The question is which biaxial strain in the (100) plane gives MnFe4B2P (I4/mcm) a mean nearest-neighbour distance of 2.016 Å, within 0.003 Å. It was answered by calculations with PBEsol in Quantum ESPRESSO 7.5. Calculations are available only at the following settings: -4.5, -3, -1.5 and 0 %.

The first run, at -3 %, gives 2.037 Å.

The value so far is too high. Since stretching a crystal usually moves its atoms apart, the next setting to try is -4.5 %, which gives 2.018 Å.

That meets the target within the tolerance, which ends the search after two runs.